For SiGeSn2O8 (C2), the aim was to find the strain along [100] under uniaxial stress at which the minimum direct gap reaches 4.730 eV, to within 0.007 eV. The calculations were made with mBJ in VASP. For the structures themselves, I relied on an earlier relaxation with PBEsol. Please keep in mind that the runs are restricted to -3, -1.5, 0, +1.5 and +3 %.

I began at +1.5 %, which gave 4.837 eV.

Since the value was too high and the direction was not yet known, I made a second run at +3 %, obtaining 4.863 eV.

Drawing a straight line through the last two results, one arrives at about -4.7 %. The closest setting available is -3 %, and it gave 4.731 eV.

With this result the target is met within the tolerance, after three runs.

The following table summarises each run in turn, from first to last.

| strain (%) | minimum direct gap (eV) |
|---|---|
| 1.5 | 4.837 |
| 3 | 4.863 |
| -3 | 4.731 |